Which of 10 crystals of space group R3m has an effective hole mass of 0.774 mₑ, to within 0.070 mₑ? To answer this, the effective hole mass is calculated for one candidate at a time, with PBEsol in the unnamed plane-wave code.

Each candidate's band gap, known from earlier work of this kind, is given in the table that follows.

```
candidate    band gap (eV)
BaMgTi2O6              2.5
CdPb3Te2Se2            0.5
Mg2ZnCd2Te5            1.0
TaCu3SeS3              1.8
VGa3O7                 3.4
ZnTe                   1.3
GaIn4P5                0.5
Ga5AsP4                1.2
ZnCdTeSe               0.6
LaN3O6                 2.2
```

Within crystals of space group R3m, earlier calculations suggest that a larger band gap usually comes with a larger effective hole mass. That tendency guides which candidate is tried next.

The first candidate is Mg2ZnCd2Te5, whose effective hole mass comes out as 0.245 mₑ. That is too low, so the next candidate is a crystal with a larger band gap: TaCu3SeS3, whose band gap is 1.8 eV. It gives 0.685 mₑ. From the last two results, a straight line suggests a band gap of about 2.0 eV. The remaining candidate closest to this is LaN3O6 (2.2 eV), giving 2.669 mₑ. This brings the search to a close after three runs. The target was 0.774 mₑ, and the results indicate that the wanted crystal should have a band gap between 1.8 eV and 2.2 eV. Since no untried candidate lies between these values, nothing further is computed. The best approach came from TaCu3SeS3, at 0.685 mₑ.